**Which of the crystals that contain magnesium has the wanted band gap**

Task: among 14 crystals that contain magnesium, find one with a band gap of 1.347 eV, within 0.200 eV. Each candidate is calculated in turn with PBEsol in ABINIT 10.8.3. Earlier calculations provide the formation energy. The table shows it for each candidate.

| candidate | structure | formation energy (eV/atom) |
|---|---|---|
| MgZnAl4O8 | F-43m | -2.8891 |
| Mg4Ag3PdSb4 | P-43m | -0.3591 |
| SrMg2As2 | P-3m1 | -0.9625 |
| MgSiN2 | P3m1 | -0.9578 |
| SrMgTi2O6 | I-42m | -3.0434 |
| Mg4TiSiO8 | F-43m | -2.8884 |
| Mg2TeSe | Pmn2_1 | -1.0048 |
| MgPbSeS | Pmm2 | -0.7503 |
| Mg2SiSnO6 | R3 | -2.4524 |
| LuYMg | C2 | 0.0678 |
| MgSe | NiAs type | -1.2513 |
| CaMg4Sc | P-6m2 | -0.0219 |
| Mg3ZnSe4 | P-6m2 | -0.9975 |
| Mg4SiSnO8 | F-43m | -2.5320 |

The rule for crystals that contain magnesium is simple. A higher formation energy mostly comes with a smaller band gap. So formation energy guides the search. The calculation for Mg4Ag3PdSb4 comes first. It gives a band gap of 0.000 eV. The value is too low. A lower formation energy should help, so we try MgSe (-1.2513 eV/atom). It gives 2.354 eV. A straight line through the last two results puts the target at a formation energy of about -0.8696 eV/atom. Of those left, MgSiN2 comes nearest, with -0.9578 eV/atom. It gives 1.545 eV. This crystal fits. The search stops here.